**Screening of crystals that contain silicon by bulk modulus**

Which of 16 crystals that contain silicon has a bulk modulus of 105 GPa, within 10 GPa? Candidates were calculated one at a time with rigid-ion Morse in LAMMPS. Earlier calculations had already given the mean nearest-neighbour distance of every candidate. These values are listed below.

| candidate | mean nearest-neighbour distance (Å) |
|---|---|
| Si6GeSnO16 (C2) | 1.61 |
| Zr2TiSi3O12 (P2) | 1.67 |
| SiO2 (Fd-3m) | 1.61 |
| Sc2SiGeO7 (C2/m) | 1.74 |
| Li2Sc2SiGe3O12 (P1) | 1.75 |
| TiSi2SnO8 (P-4m2) | 1.65 |
| TiSiO4 (Cmmm) | 1.84 |
| Mg4ZrSiO8 (C2/m) | 1.92 |
| Si3GeO8 (Immm) | 1.82 |
| SiGe3O8 (P2/m) | 1.86 |
| Mn2SiO4 (spinel) | 1.80 |
| SiGe2SnO8 (P2) | 1.79 |
| Li2SiO3 (Cmc2_1) | 1.71 |
| SnSiO4 (P-42_1m) | 1.88 |
| MgZn3Si4O12 (C2) | 1.67 |
| Si2GeSnO8 (P-1) | 1.83 |

Earlier results for crystals that contain silicon showed that those with a larger mean nearest-neighbour distance mostly had a higher bulk modulus. This guided the choice of candidates.

1. First, Mn2SiO4 was calculated: 151 GPa.
2. This was too high, so a crystal with a smaller mean nearest-neighbour distance came next: Li2Sc2SiGe3O12, whose mean nearest-neighbour distance was 1.75 Å. It gave 96 GPa.

This was the crystal that was sought, and the search stopped after two runs.